# SiGe (P-3m1): thickness of a hydrogen-capped film with (11-20) faces required for a given electron affinity

For SiGe (P-3m1), which thickness of a hydrogen-capped film with (11-20) faces gives an electron affinity of 3.58 eV within 0.02 eV? Calculations with LDA in VASP 6.6.1 decide. Structural relaxation was done separately, with PBE. Given: calculations can be carried out at 5.9, 7.9, 9.9 and 11.9 Å and at no intermediate or further setting.

Run 1 (9.9 Å): 3.71 eV.

The result exceeds the target. To find the direction, a second run is made at 7.9 Å, giving 3.59 eV. This is close enough to the target, and the search ends here after two runs.